**Searching crystals that contain arsenic for a target minimum direct gap**

We look for a crystal with a minimum direct gap of 1.54 eV, give or take 0.05 eV, among 11 crystals that contain arsenic. The minimum direct gap is computed for one candidate after another, with HSE06 in PySCF. For the structures, we relied on a prior relaxation with PBE.

The following table gives the known mean atomic mass of each candidate.

```
candidate  structure  mean atomic mass (u)
Al4Sb2AsP         Pm                 57.17
Ga3AsP2         P3m1                 57.67
In4AsP3        P-43m                 78.39
Ga2BAs3         P3m1                 62.50
Al2AsP          P3m1                 39.96
In2AsP           R3m                 83.88
AlInAsP         Pmm2                 61.92
Ga4SbAsP2      P-42m                 67.19
In4SbAsP2      P-42m                 89.74
Ga3AlAs4       P-43m                 66.98
GaAlAs2        P-4m2                 61.64
```

In earlier results for crystals that contain arsenic, the ones whose mean atomic mass is higher mostly have a minimum direct gap that is smaller, so the mean atomic mass is a useful guide here.

To start, we calculate In4SbAsP2 and get 0.16 eV. That is too low, so a crystal with a lower mean atomic mass is next: AlInAsP, whose mean atomic mass is 61.92 u. It gives 1.58 eV. That fits the target of 1.54 eV, so this crystal is the answer.